I wanted to find, among 9 crystals of space group P-43m, one with a minimum direct gap of 4.4 eV give or take 0.1 eV. Each candidate was calculated in turn with HSE06@PBE in GPAW 26.7.0. For the structures I used PBEsol relaxations done in advance, with a different method from the one used here. The mean atomic mass is already known for every candidate, as listed below.

<table>
<tr><th>candidate</th><th>mean atomic mass (u)</th></tr>
<tr><td>Rb4ZrSe4</td><td>83</td></tr>
<tr><td>Zn3CdO4</td><td>47</td></tr>
<tr><td>Cd3HgSe4</td><td>107</td></tr>
<tr><td>Al3GaSb4</td><td>80</td></tr>
<tr><td>Cd3HgS4</td><td>83</td></tr>
<tr><td>Zr3HfSe8</td><td>90</td></tr>
<tr><td>Cd3HgTe4</td><td>131</td></tr>
<tr><td>YAl3N4</td><td>28</td></tr>
<tr><td>Al3InSb4</td><td>85</td></tr>
</table>

For crystals of space group P-43m, earlier results show that those with a higher mean atomic mass mostly have a smaller minimum direct gap, so I used that to guide the choice. I started with Rb4ZrSe4, which gives 3.6 eV. That is too low. The next candidate has a lower mean atomic mass. It is Al3GaSb4, at 80 u, and it gives 1.3 eV. That result for Al3GaSb4 goes against the trend, so the mean atomic mass alone doesn't decide it. I continued from this point. To bring the value up, YAl3N4 is chosen for its lower mean atomic mass (28 u). Result: 4.4 eV. So this crystal is the answer, after three runs.